Using GPAW with PBEsol, we change the share of Cl replaced by I for CsAuCl3 (I4/mmm) until its lattice parameter a lies within 0.04 Å of 8.03 Å. The available settings are 0, 33.3, 66.7, 83.3 and 100 %, and no others.

We start at 100 % and obtain 8.16 Å. The first run used an end setting of the range and its result was too high, so only settings on one side remain. The next is 83.3 %, which gives 8.15 Å. The change helped but was not enough. At 66.7 %, further along, the result is 8.01 Å. The result is close enough to 8.03 Å, and the search ends here. Exactly 8.03 Å would require about 69.1 %, by interpolation between the runs.